## Which of the crystals that contain ruthenium has the wanted density

Which of 8 crystals that contain ruthenium has a density of 11.836 g/cm³, to within 0.200 g/cm³? The density is calculated with PBE in CP2K 2026.2, one candidate at a time. Known in advance for every candidate is its mean atomic mass, given here.

| candidate | structure | mean atomic mass (u) |
|---|---|---|
| AuRuGe2 | Pmn2_1 | 111 |
| TiNbRu2 | P4/mmm | 86 |
| Ni2RuSi6 | Immm | 43 |
| LiCd2Ru | Heusler | 83 |
| TiAl2Ru | F-43m | 51 |
| BaRu2PbO6 | Imm2 | 64 |
| TaNbCoRu5 | Immm | 105 |
| Hf2AlRu3 | P-3m1 | 115 |

In earlier results for crystals that contain ruthenium, the density was mostly higher where the mean atomic mass was higher. This rule, limited to crystals that contain ruthenium, informs the selection. Starting with LiCd2Ru, the result is 8.007 g/cm³. Below the target, so the search moves to a higher mean atomic mass. Hf2AlRu3, with 115 u, gives 11.929 g/cm³. This crystal is the one sought. The search is complete after two runs.